## Finding the pressure at which LaYCuS4 (I4mm) reaches a target lattice parameter a

For LaYCuS4 (I4mm), which pressure brings the lattice parameter a to 4.0996 Å, within 0.0100 Å? We calculate it with PBEsol, using GPAW 26.7.0. The available runs are at 0, 5, 10, 15 and 20 GPa only.

At 0 GPa the result is 4.2492 Å. We are too high at the moment. We know that pressure usually shortens the lattice parameters. That points to 10 GPa, which gives 4.1010 Å. That is inside the tolerance. No further runs are needed.